Using PBEsol in the unnamed plane-wave code, I looked for the biaxial strain in the (10-10) plane at which the mean nearest-neighbour distance of Nb3CrS6 (P6_322) equals 2.3980 Å to within 0.0009 Å. Only the following settings could be computed: 0, +0.5, +1 and +1.5 %.

I started at 0 % and got 2.3930 Å. So far the value was too low. It is well established that stretching a crystal usually moves its atoms apart, so the next setting to try was +1 %, and it gave 2.4044 Å. Drawing a straight line through the last two results, I expect the target near +0.44 %. I ran the closest available setting, +0.5 %, and got 2.3985 Å. That meets the target: at +0.5 %, the value is 2.3985 Å, after three runs in total.